At what pressure does the volume per atom of GaInN2 (P4/mmm) come to 11.117 Å³? A result within 0.050 Å³ is accepted, and each run is made with PBEsol in Quantum ESPRESSO. Only a limited set of settings is available for the calculations, namely 0, 5, 10 and 20 GPa.

At 10 GPa, the calculation yields 10.636 Å³. The next setting is fixed by the observation that pressure lowers the volume per atom. As the present value is too low, the run is made at 0 GPa. It gives 11.135 Å³. The result agrees with the target within the tolerance, so the search is stopped after two runs.